Searching among tantalum-doped crystals for a wanted substitution energy

Which of 12 tantalum-doped crystals has a substitution energy of 0.43 eV, within 0.10 eV? We calculate the substitution energy one candidate at a time with r2SCAN+D3(BJ) in VASP 6.6.1.

The candidates and their change in volume per atom, as found in earlier calculations, are these:

| candidate | crystal structure | defect | change in volume (%) |
|---|---|---|---|
| NbTe2 | C2/m | Ta-doped, cell of 27 atoms | 0.064 |
| WMoTeSe3 | P3m1 | Ta-doped, cell of 24 atoms | 0.682 |
| TiTe2 | CdI2 type | Ta-doped, cell of 27 atoms | 0.293 |
| ZrTe2 | CdI2 type | Ta-doped, cell of 27 atoms | -1.564 |
| HfNbSnS6 | P3m1 | Ta-doped, cell of 36 atoms | -1.357 |
| WS2 | P6_3/mmc | Ta-doped, cell of 24 atoms | 0.424 |
| HfNbS4 | P-3m1 | Ta-doped, cell of 24 atoms | -2.043 |
| NbReW2S8 | Pmm2 | Ta-doped, cell of 24 atoms | 1.408 |
| WMoSe4 | P-6m2 | Ta-doped, cell of 24 atoms | 0.591 |
| WMoS4 | P-6m2 | Ta-doped, cell of 24 atoms | 0.392 |
| TiS2 | CdI2 type | Ta-doped, cell of 27 atoms | 0.284 |
| MoSnS4 | P-6m2 | Ta-doped, cell of 24 atoms | -1.012 |

The choice is guided by earlier results for tantalum-doped crystals, where a larger change in volume per atom mostly went along with a lower substitution energy.

First up is Ta-doped ZrTe2, which gives 2.24 eV. The last value is too high. A larger change in volume per atom points to Ta-doped NbTe2, at 0.064 %, which gives 0.40 eV. The value is within the tolerance, so the search ends with this crystal after two runs.